Which biaxial strain in the (001) plane gives TiBr4 (C2/c) a band gap of 1.975 eV, within 0.010 eV? Calculations with r2SCAN+D3(BJ), carried out in GPAW, settle this. No settings other than -2.4, -1.2, 0, +1.2 and +2.4 % can be run.

The search begins at 0 %, which yields 1.920 eV. The target lies above this value. A second run at −1.2 % is needed to see which way the value moves. It returns 1.868 eV. Fitting a straight line through the last two runs suggests about +1.3 %. At +1.2 %, the nearest available setting, the value is 1.969 eV. This lies within the tolerance of the target, and the search ends.